Finding the pressure at which TaPbSe2 (P-6m2) has the desired lattice parameter a

The task is to find the pressure that gives TaPbSe2 (P-6m2) a lattice parameter a of 3.4222 Å within 0.0030 Å. Each run is an r2SCAN calculation in VASP. Only 0, 1, 2, 3 and 4 GPa are available as settings for the runs.

I started at 0 GPa, which gives 3.4720 Å. So far the value is too high. The next setting follows from the fact that pressure usually shortens the lattice parameters, which points to 1 GPa. Its result is 3.4540 Å. Drawing a straight line through the last two results gives roughly 2.8 GPa. The next run is at 3 GPa, the nearest available setting, and gives 3.4213 Å. The value is acceptably close to 3.4222 Å, so no further runs are needed.